At which pressure does the minimum direct gap of CsPbI3 (cubic perovskite) reach 1.15 eV, within 0.03 eV? This is determined by calculations with r2SCAN in VASP. The geometries were taken from an earlier relaxation with PBE. No settings other than 0, 1, 2, 3 and 4 GPa were considered in the calculations.

First, a run at 0 GPa is performed, giving 1.80 eV.

A value that was too high was obtained in the first run, which used one of the two extreme settings. The remaining candidates all lay on one side, and 1 GPa was taken next. The result was 1.61 eV.

A linear estimate through the last two results gives about 3.4 GPa. The closest available setting, 3 GPa, is used next and yields 1.28 eV.

The last two runs, joined by a straight line, place the target at about 3.8 GPa. At 4 GPa, the nearest setting available, 1.13 eV is obtained.

This value lies within the tolerance, so the search was concluded after four runs.